The question for IrO2 (Pa-3) is at which biaxial strain in the (111) plane its minimum optical phonon frequency reaches 185 cm⁻¹, within 1 cm⁻¹. We answer it with PBEsol calculations in the unnamed code. The choice is restricted to the settings we can actually run, which are -1, 0, +1 and +2 %.

The first run, at 0 %, gives 188 cm⁻¹.

Too high so far. One run is not enough to know which way to go, so a second one at +2 % follows, giving 182 cm⁻¹.

The straight line through the two most recent runs hits the target around +1.0 %. At +1 %, the nearest available setting, we get 185 cm⁻¹.

That is inside the tolerance, so the search stops here after three runs.